The question for LaGaO3 (R-3c) is at which biaxial strain in the (0001) plane its band gap reaches 3.395 eV, within 0.030 eV. We answer it with PBEsol calculations in FLEUR. Before these calculations, the structures were relaxed with a different method, r2SCAN. The settings available for runs are 0, +1.2, +2.4 and +3.6 %, and only those.

Our first run is at 0 %. It comes out at 3.641 eV. Run one was already at the end of the range, and the value was too high. That leaves one direction to go, so the next run used +2.4 %. Result: 3.187 eV. The straight line through the two most recent runs hits the target around +1.3 %. At +1.2 %, the nearest available setting, we get 3.415 eV. That is inside the tolerance, so the search stops here after three runs.